# Which of the chlorine-doped crystals has the wanted change in volume per atom?

Exercise: which of 12 chlorine-doped crystals has a change in volume per atom of 5.78 %, within 0.30 %? The change in volume per atom is calculated with r2SCAN in the unnamed code, one candidate at a time. The table lists the distance to the site's neighbours for each candidate. These values come from earlier calculations.

```
candidate   crystal structure                                                                 defect  mean distance to neighbours (Å)
ScZrAgS4                 Imma                                             Cl-doped, cell of 28 atoms                            2.761
TiS                 NiAs type                                             Cl-doped, cell of 36 atoms                            2.571
HgTe                   P3_221  Cl-doped, +2.25% biaxial strain in the (0001) plane, cell of 24 atoms                            2.710
ZnHgS2                 P6_3mc                                             Cl-doped, cell of 32 atoms                            2.784
SrSnO3                   Imma                                             Cl-doped, cell of 40 atoms                            2.462
Zr4HfC2N3                 R3m                                             Cl-doped, cell of 30 atoms                            2.598
TiO2                     Pbcn                                             Cl-doped, cell of 24 atoms                            2.363
Sr2RuO4                I4/mmm                                             Cl-doped, cell of 35 atoms                            2.434
Zn3SeS2                  P3m1                                             Cl-doped, cell of 48 atoms                            2.535
MgBi2O6              P4_2/mnm                                             Cl-doped, cell of 36 atoms                            2.481
MgTe                      R3m                                             Cl-doped, cell of 24 atoms                            2.694
ZnCd5Se2S4                 Cm                                             Cl-doped, cell of 24 atoms                            2.755
```

Earlier results for chlorine-doped crystals show that those with a larger distance to the site's neighbours mostly have a smaller change in volume per atom. We use this to choose the next candidate.

We start with Cl-doped ScZrAgS4. The result is 0.26 %. The value is below the target. The next candidate should have a smaller distance to the site's neighbours. We take Cl-doped TiO2, whose distance to the site's neighbours is 2.363 Å. The result is 6.21 %. A straight line through the last two results puts the target at a distance to the site's neighbours of about 2.392 Å. Of the crystals left, Cl-doped Sr2RuO4 comes nearest, with 2.434 Å. It gives 3.16 %. Summary of the search. Lower bound on the distance to the site's neighbours: 2.363 Å. Upper bound: 2.434 Å. Both bounds follow from the results so far and the search rule. Untried candidates in this range: none. Closest result: Cl-doped TiO2, with 6.21 %.